# Screening films that contain zinc for a target ionisation energy

We look among 12 films that contain zinc for one with an ionisation energy of 5.693 eV, within 0.080 eV. The ionisation energy is calculated for one candidate at a time, with PBEsol in SIESTA.

Earlier calculations provide the following values of band gap.

| candidate | crystal structure | film | band gap (eV) |
|---|---|---|---|
| LiZnN(110) | – | 10 Å, Li at the surface | 0.69 |
| SrZn2Sb2(10-11) | P-3m1 | 13.8 Å | 0.40 |
| ZnGeO3(11-20) | R-3 | 10.0 Å | 1.87 |
| CaZnCdSb2(11-20) | P3m1 | 9.1 Å | 0.85 |
| ScZnInO4(11-20) | R3m | 8.5 Å | 1.94 |
| Zn5Se4S(100) | I-4m2 | 4.0 Å | 2.88 |
| MgZn3O4(11-20) | P3m1 | 6.5 Å | 1.99 |
| Li2Zn3InN3(110) | – | 10 Å, In at the surface | 1.08 |
| ZnP2(001) | P4_12_12 | 9.2 Å | 1.47 |
| ZnCdSeS(11-20) | R3m | 8.1 Å | 2.03 |
| Mg2ZnCdO4(110) | P4mm | 4.4 Å | 1.59 |
| ZnS(10-10) | wurtzite | 13.1 Å | 2.60 |

For films that contain zinc, band gap and ionisation energy mostly rise together in earlier results. A larger band gap therefore suggests a higher ionisation energy.

For Zn5Se4S(100), the first candidate, the ionisation energy is 5.927 eV. Too high, so a crystal with a smaller band gap is tried: ZnS(10-10), at 2.60 eV, which gives 6.076 eV. ZnS(10-10) breaks the rule of thumb. Its result lies further from the target. Other factors besides band gap matter. The search continues. Since the value is too high, we try ZnCdSeS(11-20). Its band gap of 2.03 eV is smaller. The result is 5.836 eV. A straight line gives about 1.69 eV for the band gap. Among the remaining crystals, Mg2ZnCdO4(110) (1.59 eV) is nearest. The result is 4.952 eV. The last two results suggest, by a linear estimate, a band gap of about 1.96 eV. ScZnInO4(11-20) is closest among those left, at 1.94 eV. It yields 5.301 eV. Since the value is too low, we try MgZn3O4(11-20). Its band gap of 1.99 eV is larger. The result is 5.704 eV. This crystal matches the target of 5.693 eV. No further candidates are needed.